# Search for a target minimum direct gap among films that contain iodine

Which of 17 films that contain iodine has a minimum direct gap of 3.961 eV, within 0.100 eV? The minimum direct gap is calculated with PBEsol in GPAW 26.7.0, one candidate at a time. The mean nearest-neighbour distance of each candidate, known from earlier calculations, is listed below.

<table>
<tr><th>candidate</th><th>crystal structure</th><th>film</th><th>mean nearest-neighbour distance (Å)</th></tr>
<tr><td>In3Tl2I5(001)</td><td>–</td><td>12 Å, Tl at the surface</td><td>3.24</td></tr>
<tr><td>NaI(110)</td><td>rock salt</td><td>4.5 Å</td><td>3.02</td></tr>
<tr><td>Mg2AsI(11-20)</td><td>R3m</td><td>8.8 Å</td><td>2.59</td></tr>
<tr><td>Cs2RbI3(110)</td><td>I4/mmm</td><td>15.1 Å</td><td>3.69</td></tr>
<tr><td>Cd2PI(11-20)</td><td>P3m1</td><td>8.7 Å</td><td>2.56</td></tr>
<tr><td>Cs3I2Br(110)</td><td>P4/mmm</td><td>6.3 Å</td><td>3.69</td></tr>
<tr><td>KNa2I3(001)</td><td>–</td><td>10 Å, Na at the surface</td><td>3.28</td></tr>
<tr><td>CsRbSiI5Br(010)</td><td>Imm2</td><td>15.9 Å</td><td>2.87</td></tr>
<tr><td>Cs5I2Cl3(110)</td><td>–</td><td>14 Å, I at the surface</td><td>3.53</td></tr>
<tr><td>RbI(110)</td><td>CsCl type</td><td>18.5 Å</td><td>3.74</td></tr>
<tr><td>Rb2Na3I5(110)</td><td>–</td><td>11 Å, Rb at the surface</td><td>3.20</td></tr>
<tr><td>CsI3(010)</td><td>Pnma</td><td>17.0 Å</td><td>3.13</td></tr>
<tr><td>In3Au2I5(001)</td><td>–</td><td>12 Å, Au at the surface</td><td>2.90</td></tr>
<tr><td>Li3ICl2(100)</td><td>I4/mmm</td><td>7.8 Å</td><td>2.49</td></tr>
<tr><td>CsI(001)</td><td>rock salt</td><td>15.3 Å</td><td>3.79</td></tr>
<tr><td>Li3Cu2I5(001)</td><td>–</td><td>15 Å, Cu at the surface</td><td>2.76</td></tr>
<tr><td>KNaI2(11-20)</td><td>R-3m</td><td>4.7 Å</td><td>3.11</td></tr>
</table>

Earlier results for films that contain iodine show that those with a larger mean nearest-neighbour distance mostly have a larger minimum direct gap. This trend guides the choice of candidates. For the first candidate, CsI3(010), the minimum direct gap comes out as 1.841 eV. This is too low, so a crystal with a larger mean nearest-neighbour distance is next: CsI(001), with a mean nearest-neighbour distance of 3.79 Å. It gives 3.926 eV. With a result inside the tolerance, this is the crystal sought, found after two runs.